I searched for the share of Se replaced by S at which the lattice parameter a of MoSe2 (single layer) is 3.32 Å, give or take 0.01 Å, using PBE in the unnamed code. Only 0, 16.7, 66.7, 83.3 and 100 % are available as settings for these runs.

At 16.7 %, the first result was 3.30 Å. Since the value was too low and a single run gives no direction, I tried 83.3 % next and got 3.21 Å.

A straight line through the last two runs reaches the target at about 2 %. The nearest setting available is 0 %, which gave 3.32 Å. With that, the target of 3.32 Å is met within the tolerance, and the search is done.

Below is a table of all the runs described above, in the order I made them.

| share replaced (%) | a (Å) |
|---|---|
| 16.7 | 3.30 |
| 83.3 | 3.21 |
| 0 | 3.32 |